This section finds, by OFR2 calculations in VASP, the share of P replaced by C at which the mean nearest-neighbour distance of MoP (WC type) comes within 0.010 Å of 2.212 Å. Calculations are available only at 0, 33.3, 66.7 and 100 %.

Starting at 33.3 %, the value obtained is 2.344 Å. The result lies above the target. To find out which way the value moves, a run at 100 % is made, giving 2.192 Å. Since the results at 33.3 % and 100 % bracket the target, 66.7 % is tried next and gives 2.243 Å. Between the adjacent settings 66.7 % and 100 % the result passes the target 2.212 Å, but neither value is within the tolerance. The nearest result belongs to 100 % and is 2.192 Å. Interpolating linearly, the target would be reached at about 87 %.